### Finding a crystal with the right density of states near the Fermi level among crystals that contain lanthanum

Among 13 crystals that contain lanthanum, we are looking for one with a density of states near the Fermi level of 0.666 states/eV per atom, within 0.050 states/eV per atom. We compute the density of states near the Fermi level for one crystal after another, using vdW-DF-cx in SIESTA. Here is the mean nearest-neighbour distance for each candidate, known from earlier calculations:

| candidate | structure | mean nearest-neighbour distance (Å) |
|---|---|---|
| LaFeSi | P4/nmm | 2.5479 |
| LaSc3 | Fm-3m | 3.2460 |
| La2TeI2 | R-3m | 3.2012 |
| LaHg | CsCl type | 3.3225 |
| LaAuO3 | cubic perovskite | 2.2391 |
| LiLaPbP2 | Pmmm | 2.7067 |
| LaAlGe | I4_1md | 2.7427 |
| LaCuO3 | cubic perovskite | 2.0804 |
| La2AlCu | P4/mmm | 3.1539 |
| LaS | rock salt | 2.9246 |
| LaGaGe | I4_1md | 2.7241 |
| LaNi2Ge2 | I4/mmm | 2.5459 |
| LaMg3 | Fm-3m | 3.2350 |

For crystals that contain lanthanum, earlier results suggest that a larger mean nearest-neighbour distance mostly goes with a higher density of states near the Fermi level. That tells us which candidate to try.

1. We start with LaGaGe, and its density of states near the Fermi level comes out as 0.349 states/eV per atom.
2. As the result falls short of the target, LaS, with a larger mean nearest-neighbour distance of 2.9246 Å, is calculated next and gives 0.548 states/eV per atom.
3. From the last two results, a straight line says we need a mean nearest-neighbour distance of roughly 3.0435 Å. Among the remaining crystals, La2AlCu is nearest with 3.1539 Å. Its result is 0.882 states/eV per atom.

Here is where the search stops. The rule that guided us, together with everything computed so far, puts the mean nearest-neighbour distance we need somewhere between 2.9246 Å and 3.1539 Å, and none of the remaining candidates lies in that range. The nearest result came from LaS, with 0.548 states/eV per atom, compared with the target of 0.666 states/eV per atom.